The share of Si replaced by Ge is varied for Si (diamond). The aim is a density of 5.3 g/cm³, with a tolerance of 0.2 g/cm³. The unnamed code computes each run with PBEsol. The available settings are 0, 25, 50, 75 and 100 %. No others can be used.

The search begins at 50 %. This gives 3.9 g/cm³. The value is too low. With one run, the direction is unclear. We add a run at 25 %, with result 3.2 g/cm³. Wrong direction. The next run is at 75 %, on the other side. It returns 4.6 g/cm³. The last step went the right way but not far enough. So the next run is at 100 %, further on. It gives 5.3 g/cm³. That lies within the tolerance. The search took four runs.

Each run described above appears once in the next table. The rows follow the order of the calculations.

```
share replaced (%)	density (g/cm³)
50	3.9
25	3.2
75	4.6
100	5.3
```